**Strain normal to the plane of Ag (fcc) as a function of biaxial strain in the (110) plane**

Sought: the biaxial strain in the (110) plane that gives Ag (fcc) a strain normal to the plane of 2.1 % ± 0.2 %. Method: SevenNet-0. Program: SevenNet. Calculations are available only at -1.5, -0.75, +0.75 and +1.5 %.

The first run, at +0.75 %, gives -1.0 %. The result is too low. The next setting, -0.75 %, was taken on the side indicated by the fact that a crystal that is stretched in a plane usually gets thinner across it. It gave 1.1 %. The straight line through the previous two results meets the target at roughly -1.46 %, so the next run is at -1.5 %, the closest setting available. It gives 2.2 %. At -1.5 %, with 2.2 %, the target of 2.1 % is met after three runs.